Among 10 crystals that contain carbon, we look for one with a minimum direct gap of 1.20 eV, within 0.10 eV, calculating the minimum direct gap with PBEsol in Quantum ESPRESSO 7.5 for one candidate at a time.

The table below gives the mean atomic mass of each candidate, which is known beforehand.

| candidate | structure | mean atomic mass (u) |
|---|---|---|
| TaGaC2 | P6_3mc | 69 |
| Hf2Si3C5 | R3m | 50 |
| CO2 | P4_12_12 | 15 |
| SrHfC3N6 | R3 | 35 |
| Na2CO3 | C2/m | 18 |
| CsTeCN | Pnma | 72 |
| SiC | P4_2/mnm | 20 |
| ScZnAlC2 | P-4m2 | 32 |
| LiAlC | half-Heusler | 15 |
| SiC | P-6m2 | 20 |

For crystals that contain carbon, earlier results indicate that the minimum direct gap is mostly smaller where the mean atomic mass is higher. We rely on this when choosing candidates.

Calculating LiAlC first, we find a minimum direct gap of 3.36 eV.

The result exceeds the target, which points to a higher mean atomic mass. We therefore take SrHfC3N6 (35 u) and obtain 3.72 eV.

Contrary to the rule of thumb, SrHfC3N6 takes us further from the target. The mean atomic mass evidently does not decide everything, and the search goes on. To bring the result down, we pick a crystal with a higher mean atomic mass, namely TaGaC2 (69 u), and obtain 1.20 eV.

TaGaC2 gives 1.20 eV, close enough to 1.20 eV, and is the answer after three runs.